We search for the share of Ta replaced by Hf that gives Ta2VN3 (P-6) a lattice parameter c of 2.8168 Å within 0.0010 Å. The lattice parameter c is calculated with PBEsol in Quantum ESPRESSO. Only the settings 0, 8.33, 16.67 and 25 % are available for calculation.

At 25 %, the first run yields 2.8395 Å.
At the starting setting, which lies at one end of the range, the value came out too high. All remaining candidates lie on one side of this setting. Of these, 8.33 % was run next. Its result is 2.8226 Å.
A linear estimate from the last two runs places the target near 2.6 %. The run at 0 %, the nearest available setting, gives 2.8161 Å.
This result matches the target of 2.8168 Å within the tolerance. The search ends here, after three runs.